Using LDA in the unnamed code, we look for the biaxial strain in the (001) plane at which Cr5Te8 (C2/m) has a volume per atom of 22.505 Å³, give or take 0.040 Å³. Calculations are only available at the following settings: -1, 0, +1 and +2 %.

The starting point is -1 %, with a result of 21.936 Å³. With the value too low at this point, the physics helps: stretching a crystal usually gives it more volume. Following that, the next setting is +1 %, which gave 22.509 Å³. This meets the target of 22.505 Å³ within the tolerance, so no further runs are needed. If we interpolate between the runs, the value of exactly 22.505 Å³ lies at about +0.99 %.